## Pressure required for a target volume per atom in TiNb4C2N3 (R-3m)

To find the pressure giving TiNb4C2N3 (R-3m) a volume per atom of 10.596 Å³ (tolerance 0.010 Å³), a series of PBE calculations was run in Quantum ESPRESSO. Settings other than 0, 2.5, 5 and 7.5 GPa cannot be run.

Run 1 at 0 GPa gives 10.777 Å³.

So far the value is too high. It is known that pressure lowers the volume per atom. The next setting is therefore 5 GPa, which gives 10.601 Å³. This meets the target of 10.596 Å³ within the tolerance, and the search stops here.